# The mean nearest-neighbour distance of ZnGeAsP (I2_12_12_1) and the strain along [010] under uniaxial stress that delivers it

At what strain along [010] under uniaxial stress does the mean nearest-neighbour distance of ZnGeAsP (I2_12_12_1) reach 2.4010 Å, to within 0.0006 Å? Calculations with PBE in VASP answer the question. Any answer has to come from a short list, since runs are available at -2, -1, 0, +1 and +2 % and nowhere in between.

We begin at 0 %, which yields 2.4040 Å. So far the value is too high. Since stretching a crystal usually moves its atoms apart, the next setting to try is -1 %, which gives 2.4012 Å. That lies within the tolerance, and no further runs are needed.